Our target is a volume per atom of 18.258 Å³ for Mo2SeS3 (P3m1), with a tolerance of 0.020 Å³. The quantity to vary is the strain along [1-100] under uniaxial stress. Calculations are done with PBE+D3(BJ) in VASP 6.6.1. The allowed settings are 0, +1.2, +2.4 and +3.6 %, and no others.

We begin at +1.2 %. The result is 17.979 Å³. We have a value that is too low. It is known that stretching a crystal usually gives it more volume. That points the search toward +3.6 %. With +3.6 % we obtain 18.253 Å³. The value matches the target within the tolerance. The search is complete after two runs.